The density of TiRh2W (P4/mmm) was to be brought to 12.483 g/cm³, within 0.020 g/cm³, by choice of the biaxial strain in the (001) plane. The runs used PBEsol in VASP. Only the settings -0.8, 0, +0.8 and +1.6 % were available for the runs.

At 0 %, the first run gave 12.584 g/cm³. With the value so far too high, the search moved to the side indicated by the physics, because stretching a crystal usually lowers its density. The run at +0.8 % gave 12.479 g/cm³.

This was close enough to 12.483 g/cm³, and the search was closed after two runs. The runs, interpolated, placed an exact 12.483 g/cm³ near +0.770 %.